## Searching crystals that contain bismuth for a given elastic constant C12

Here's a search through 11 crystals that contain bismuth for an elastic constant C12 of 94 GPa (tolerance 3 GPa). Each elastic constant C12 is a PET-OMat-S calculation in UPET, done one candidate at a time.

From earlier calculations we already know the mean nearest-neighbour distance of every candidate:

| candidate | mean nearest-neighbour distance (Å) |
|---|---|
| InBi2N3 (P-3m1) | 2.485 |
| BaHfBiSb (R3m) | 3.111 |
| Cs2Mg2BiSb (P4mm) | 3.289 |
| LaScBi2O6 (R3) | 2.217 |
| Al2InBi3 (P3m1) | 2.819 |
| Ag2AuBi (F-43m) | 3.021 |
| NiCuAgBi (F-43m) | 2.818 |
| K3Ag3Bi2 (P-6m2) | 3.116 |
| YPbBi2 (P4/mmm) | 3.426 |
| K3In3Bi2 (P-6m2) | 3.368 |
| Au5Bi (R32) | 2.931 |

Among crystals that contain bismuth, the earlier data show mean nearest-neighbour distance and elastic constant C12 mostly moving in opposite directions: a larger mean nearest-neighbour distance usually means a lower elastic constant C12. The choice of candidates follows that.

I started with YPbBi2, which gives 33 GPa.

That's below the target. Next is Al2InBi3, whose mean nearest-neighbour distance is smaller at 2.819 Å, and it gives 24 GPa.

Al2InBi3 went in the opposite direction to what the mean nearest-neighbour distance suggested, so the mean nearest-neighbour distance is only a rough guide. Since the result is below the target, I picked a crystal with a smaller mean nearest-neighbour distance, LaScBi2O6 with 2.217 Å, and got 92 GPa.

It's within the tolerance, so this is the one. Total: three runs.